At which thickness of a film with (110) faces does the electron affinity of YScN2 (P4/mmm) come to 3.14 eV, within 0.01 eV? This is determined below with PBE in VASP 6.6.1. The settings considered here are restricted to 7.1, 11.8, 16.5 and 21.3 Å.

Starting at 11.8 Å, the calculation gives 3.11 eV. This value is too low, and a single run does not show in which direction to proceed, so a second run is made at 7.1 Å. It gives 2.97 eV. The previous step was in the wrong direction. The next run is therefore made at 16.5 Å, on the opposite side, and gives 3.14 eV. The result is therefore sufficiently close to the target of 3.14 eV, and no further runs were needed.

For reference, the runs discussed above are collected in the table below in the sequence in which they were carried out.

```
thickness (Å),electron affinity (eV)
11.8,3.11
7.1,2.97
16.5,3.14
```